Runs at different values of the biaxial strain in the (100) plane were performed with MACE-MPA-0 in MACE in order to bring the density of NiCu4AgSn2 (Amm2) to 9.093 g/cm³, within 0.006 g/cm³. Runs are possible at -0.5, 0, +0.5 and +1 % only, and no other settings were considered.

The first calculation, at +0.5 %, gives 9.053 g/cm³. Because stretching a crystal usually lowers its density, and the current value is too low, the search was moved to 0 %. There, 9.094 g/cm³ was obtained. The target of 9.093 g/cm³ is met at 0 %, where 9.094 g/cm³ is obtained.